### Adjusting the mean nearest-neighbour distance of HgCdTe2 (P3m1) by varying the strain along [11-20] under uniaxial stress

Which strain along [11-20] under uniaxial stress brings the mean nearest-neighbour distance of HgCdTe2 (P3m1) to 2.833 Å, within 0.001 Å, was established by successive r2SCAN calculations with VASP. Only the settings -3, -2, -1 and 0 % can be examined, as the runs are restricted to these values.

The first calculation, at -1 %, gives 2.837 Å.

It is known that stretching a crystal usually moves its atoms apart. As the result so far was too high, the search continued with -2 %, yielding 2.833 Å. This lies within the tolerance, and the search ended there.